## Target minimum direct gap in crystals of space group I-43m

We look for a minimum direct gap of 1.3 eV, within 0.1 eV, among 12 crystals of space group I-43m. Each candidate gets its own PBEsol calculation in VASP. Below are the candidates with their volume per atom, taken from earlier calculations.

| candidate | volume per atom (Å³) |
|---|---|
| Li3TaO4 | 9.26 |
| NbTl3Se4 | 29.53 |
| Na3SbO4 | 13.53 |
| Na3AsS4 | 21.32 |
| VTl3Se4 | 28.08 |
| Na3PS4 | 20.69 |
| TaTl3S4 | 27.38 |
| Na3VSe4 | 23.85 |
| Na3AsSe4 | 24.21 |
| Na3SbSe4 | 25.31 |
| Li3SbO3 | 11.21 |
| TaTl3O4 | 19.61 |

For crystals of space group I-43m, volume per atom and minimum direct gap mostly move in opposite directions in earlier results. A larger volume per atom thus points to a smaller minimum direct gap. This rule is limited to crystals of space group I-43m.

The first candidate is Na3AsSe4. Its minimum direct gap comes out at 0.4 eV. The value falls short. A smaller volume per atom should help, so TaTl3O4 (19.61 Å³) is next. It gives 2.8 eV. By a linear estimate, the target corresponds to a volume per atom of about 22.48 Å³. Among those left, Na3AsS4 (21.32 Å³) is closest. The calculation gives 1.4 eV. This crystal meets the target. No further candidates are needed.